Here the task is to tune the pressure until the density of V8CN (P4/mmm) is 6.03 g/cm³, within 0.01 g/cm³. The runs are done with MACE-MPA-0 in MACE. Keep in mind that runs exist for 0, 3, 6 and 9 GPa only.

We start at 3 GPa and get 5.86 g/cm³. The current value is too low. We know that pressure raises the density. That points to 6 GPa as the next setting, and it gives 5.95 g/cm³. The linear estimate from the last two runs is about 8.7 GPa. Of the available settings, 9 GPa is nearest. It gives 6.03 g/cm³. This lies within the tolerance of the target, so no further runs are needed.